**Searching crystals of three elements for a wanted shear modulus**

Among 12 crystals of three elements, we looked for one with a shear modulus of 39 GPa, within 5 GPa. The shear modulus was calculated with PET-OMat-S in UPET, candidate by candidate. We started from earlier results. The table gives the volume per atom for each candidate.

| candidate | structure | volume per atom (Å³) |
|---|---|---|
| MgAlMo4 | C2/m | 16.254 |
| Ni4PtGe3 | Pm | 13.292 |
| Fe3CoNi4 | Pm | 10.585 |
| Ru6SiGe2 | P-6 | 14.313 |
| Mg5TeSe4 | I-4m2 | 28.373 |
| Cu2AgN | P4/mmm | 15.760 |
| Y2CoAg | P4/mmm | 21.450 |
| HfNbC2 | P4/mmm | 11.925 |
| Mn2FeCo | Heusler | 11.247 |
| Al2AuPt | P2_1/c | 16.835 |
| Ti2NbN3 | Immm | 10.106 |
| NbCr4C5 | R-3m | 9.096 |

Earlier results for crystals of three elements showed a pattern. Those with a larger volume per atom mostly had a lower shear modulus. This guided the choice.

First came NbCr4C5. Its shear modulus was 140 GPa.

That was too high. So a crystal with a larger volume per atom came next: Al2AuPt, with 16.835 Å³. It gave 36 GPa.

The crystal matched the target. We stopped here.